Let's find which strain along [1-100] under uniaxial stress brings the maximum zone-centre phonon frequency without LO shift of VN (WC type) to 607.0 cm⁻¹, within 0.7 cm⁻¹. The calculations use PBEsol in VASP 6.6.1. The set of possible runs is limited to 0, +1, +2 and +3 %.

At 0 %, the first calculation comes out at 608.6 cm⁻¹.

So the opening run was at the edge of the range, and it gave too high a value. There is no room to go further out, which means every remaining candidate is on one side. We take +2 % next and get 602.5 cm⁻¹.

Somewhere between 0 % and +2 % the target must be reached, so we try +1 % next and get 605.1 cm⁻¹.

Here we run out of settings. The target, 607.0 cm⁻¹, falls between the results for 0 % and +1 %, which sit next to each other in the list, yet both miss the tolerance. The nearest is 0 % with 608.6 cm⁻¹, and a linear estimate between them puts the target at roughly +0.5 %.